### Finding the strain along [11-20] under uniaxial stress that gives Al2SbAs (R3m) a chosen density

We want to know at which strain along [11-20] under uniaxial stress the density of Al2SbAs (R3m) reaches 3.894 g/cm³, within 0.004 g/cm³. We answer this with optB88-vdW calculations in CP2K. Runs are available at -2, -1, 0, +1 and +2 % and at no other settings.

Starting at -2 %, we get a result of 3.917 g/cm³. The value obtained so far is too high. Since stretching a crystal usually lowers its density, the next run uses 0 %, which gives 3.873 g/cm³. The linear estimate from the last two runs is about -1.0 %. The nearest setting we can use is -1 %, and it gives 3.894 g/cm³. With this result inside the tolerance, we stop after three runs.